From a set of 13 crystals of two elements, a crystal with a density of 8.75 g/cm³, within 0.30 g/cm³, is to be found. For this, r2SCAN calculations in VASP are carried out on one candidate after another.

The following table lists the candidates with their previously known mean atomic mass.

\begin{tabular}{lrr}
\hline
candidate & structure & mean atomic mass (u) \\
\hline
Cu2O & Pn-3m & 47.7 \\
InP3 & Fm-3m & 51.9 \\
CoSn & P6/mmm & 88.8 \\
BBi & NiAs type & 109.9 \\
MoS & rock salt & 64.0 \\
TaO & P4/mmm & 98.5 \\
Pt3Te4 & R-3m & 156.5 \\
Ge5Sn & P3m1 & 80.3 \\
ZnS2 & Pa-3 & 43.2 \\
SiS2 & Ibam & 30.7 \\
TiAl2 & Cmmm & 33.9 \\
MnBr3 & ReO3 type & 73.7 \\
Fe3As & Fm-3m & 60.6 \\
\hline
\end{tabular}

For crystals of two elements, the density is mostly higher where the mean atomic mass is higher, according to earlier results. This relation informs the selection. For Pt3Te4, the first candidate, the result is 10.60 g/cm³. This is above the target, so a crystal with a lower mean atomic mass is taken next. The choice is BBi, whose mean atomic mass is 109.9 u, and it gives 9.76 g/cm³. The straight line defined by the two most recent results reaches the target at a mean atomic mass near 53.9 u. Accordingly, InP3 is calculated next, its mean atomic mass of 51.9 u being the closest among those left. The result is 5.10 g/cm³. A linear estimate through the last two points indicates a mean atomic mass of about 97.3 u for the target. The remaining candidate nearest to this is TaO, at 98.5 u, which gives 14.60 g/cm³. A straight line through the last two results puts the target at a mean atomic mass of about 69.8 u. Of the remaining candidates, MnBr3 comes closest (73.7 u), and it gives 3.71 g/cm³. Joining the last two results by a straight line places the target near a mean atomic mass of 85.2 u. Among the candidates left, CoSn (88.8 u) is the closest, and its calculation yields 8.87 g/cm³. This result, 8.87 g/cm³ for CoSn, satisfies the target, and the search concludes.